**Picking a candidate from crystals that contain magnesium by formation energy**

The question is which of 10 crystals that contain magnesium has a formation energy of −3.596 eV/atom, within 0.100 eV/atom. We calculate the formation energy one candidate at a time with PET-MAD-S 1.6+D3(BJ) in UPET. The mean atomic mass of each candidate is already known and is listed below.

| candidate | structure | mean atomic mass (u) |
|---|---|---|
| Mg4TeSeS2 | Pm | 45.99 |
| MgZnH2F2 | Cmmm | 21.62 |
| MgPb2Br6 | P-31m | 102.01 |
| MgPbSe2 | P3m1 | 97.36 |
| Mg2CdHgI8 | Pm | 114.73 |
| Mg2Cd2Te2SeS | Pmm2 | 79.96 |
| MgF2 | Imma | 20.77 |
| MgF2 | rutile | 20.77 |
| Mg2Zn3SeS4 | R3m | 45.20 |
| Mg3ZnF8 | Immm | 24.19 |

For crystals that contain magnesium, earlier results point to a trend: the mean atomic mass and the formation energy mostly rise together. So a higher mean atomic mass suggests a higher formation energy, and we pick accordingly.

1. Our first run is on Mg2Zn3SeS4, which gives −1.267 eV/atom.
2. Since the value is too high, we try MgF2 (Imma), which has a lower mean atomic mass of 20.77 u. Result: −3.692 eV/atom.

This is the crystal we were looking for, so the search stops after two runs.